### Finding a crystal with a target effective electron mass among crystals that contain aluminium

Our target is an effective electron mass of 0.37 mₑ, with a tolerance of 0.02 mₑ, somewhere among 9 crystals that contain aluminium. We calculate the candidates one by one with PBE in VASP. For each candidate, the band gap is already available from earlier calculations. The values are as follows.

```
candidate   structure  band gap (eV)
AlBP2              Pm           0.66
LaAl2SbO6          R3           3.25
Sc8AlGaN10        P-1           0.35
LuAlGaInO6         Cm           2.24
AlIn3As2P2         P1           0.49
Al3AsP2          Pmm2           1.30
Al2BAsN4           Pm           1.31
Al5GaAs6         P3m1           1.17
Al2In3As4P       Imm2           0.44
```

The search is guided by a trend seen in earlier results for crystals that contain aluminium. Those with a larger band gap mostly also have a larger effective electron mass. The first candidate is Al2BAsN4, and its effective electron mass comes out as 0.97 mₑ. The result is above the target. We move to a crystal with a smaller band gap, Al2In3As4P at 0.44 eV, and obtain 0.04 mₑ. Fitting a straight line to the last two results places the target at a band gap of about 0.75 eV. AlBP2, at 0.66 eV, is the closest of those left, and its result is 0.38 mₑ. Its result is within the tolerance, so the search stops here with this crystal as the answer.